### Finding the strain along [110] under uniaxial stress that gives Zr3HfO8 (I-42m) its wanted volume per atom

This search targets a volume per atom of 11.12 Å³, within 0.01 Å³, for Zr3HfO8 (I-42m). The variable is the strain along [110] under uniaxial stress, and PBEsol calculations in Quantum ESPRESSO supply each value. Runs are available at -2, -1, 0, +1 and +2 % and at no other settings.

At 0 %, the first calculation yields 11.04 Å³. The search now has a value that is too low. Because stretching a crystal usually gives it more volume, it turns to +1 %, and this run produces 11.08 Å³.

From the last two runs, a linear estimate gives about +2.0 %. The nearest setting we can use is +2 %, which yields 11.12 Å³. With this result inside the tolerance, the search concludes.